For FeRhGe (P-62m), the mean nearest-neighbour distance depends on the shear strain between [11-20] and [1-100]. This search finds the shear strain between [11-20] and [1-100] that gives a mean nearest-neighbour distance of 2.460 Å, within 0.001 Å. The calculations are done with PET-OMat-S in UPET 0.3.1. Calculations are restricted to the settings 0, +2.25, +4.5 and +6.75 %.

A first calculation is made at +2.25 %. It returns 2.476 Å.

This value is too high. A single run does not show which direction lowers it. A second run is therefore made at +6.75 %. It gives 2.460 Å. The result is close enough to the target. The search finishes after two runs.